**Finding the biaxial strain in the (100) plane that gives TiNb2N3 (Immm) the wanted strain normal to the plane**

The strain normal to the plane of TiNb2N3 (Immm) should come to -2.787 %, within 0.300 %. I searched for the biaxial strain in the (100) plane that does this, using PET-OMat-S in UPET. We can only run it at -3, -1.5, +1.5 and +3 %.

I started at +1.5 %. That gave -1.372 %. So far the value is too high. Since a crystal that is stretched in a plane usually gets thinner across it, the next setting should be +3 %. It gives -2.657 %. This lies within the tolerance of the target. The search took two runs.